### Choosing the biaxial strain in the (110) plane for In2CdO4 (spinel) to reach a set mean nearest-neighbour distance

This search looks for the biaxial strain in the (110) plane that brings the mean nearest-neighbour distance of In2CdO4 (spinel) to 2.2189 Å, with a tolerance of 0.0005 Å, using PBE calculations run in Quantum ESPRESSO. The available settings for this search are 0, +0.75, +1.5 and +2.25 %, so the answer has to be taken from these alone.

We begin at 0 %, which yields 2.2119 Å. With the value too low, the choice of the next setting follows from the fact that stretching a crystal usually moves its atoms apart. Accordingly, +0.75 % is tried next, and it yields 2.2154 Å. A straight line through the last two runs reaches the target at about +1.50 %. The nearest available setting is +1.5 %, which gives 2.2190 Å. This lies within the tolerance, which completes the search.